### Adjusting the pressure to set the maximum zone-centre phonon frequency without LO shift of CuPt (P4/mmm)

Calculations with MEAM in LAMMPS 22 Jul 2025 were made to find at which pressure the maximum zone-centre phonon frequency without LO shift of CuPt (P4/mmm) would come to 195.48 cm⁻¹, with a tolerance of 2.00 cm⁻¹. No settings other than 0, 3, 6, 9 and 12 GPa could be used for the runs.

The search began at 0 GPa, where the value came out at 185.59 cm⁻¹. A value that was too low came from the first run, which had used the outermost setting. This left settings on a single side, and the run with 3 GPa that came next gave 196.26 cm⁻¹. With this value inside the tolerance, the search was complete after two runs.